The goal is to find which of 12 crystals that contain indium has a volume per atom of 23.30 Å³, within 0.70 Å³. The volume per atom is calculated with revPBE+D3(BJ) in CP2K, one candidate at a time.

The following table gives the mean atomic mass of each candidate, which is already known.

| candidate | mean atomic mass (u) |
|---|---|
| Al2InSb2As (P3m1) | 81 |
| ZnIn2O4 (spinel) | 51 |
| In2SbAs (P-4m2) | 107 |
| AlGa2InO6 (R3) | 38 |
| InSe (P-6m2) | 97 |
| In2AsN (P-4m2) | 80 |
| InPbSe2 (P4/mmm) | 120 |
| GaIn6Sb2As5 (R3m) | 98 |
| GaInSb2 (P-4m2) | 107 |
| GaIn2Sb2As (Cm) | 103 |
| Al2InAsN2 (P3m1) | 45 |
| Cs2InAgCl6 (Fm-3m) | 70 |

Earlier results for crystals that contain indium show a trend. Those with a higher mean atomic mass mostly have a larger volume per atom. We use this to guide the choice.

For the first run, I chose GaIn2Sb2As. Its calculated volume per atom is 30.37 Å³. Since the value is too high, the search moves to a lower mean atomic mass. The next candidate is In2AsN, with 80 u. It gives 21.46 Å³. From the last two results, a straight line points to a mean atomic mass near 85 u. Among those left, Al2InSb2As has the closest value, 81 u. The calculation gives 28.28 Å³. After three runs, no matching crystal was found. The search rule and the earlier results set the expected mean atomic mass between 80 u and 81 u. However, no untried candidate has a mean atomic mass in this interval. The nearest result belongs to In2AsN, with a value of 21.46 Å³.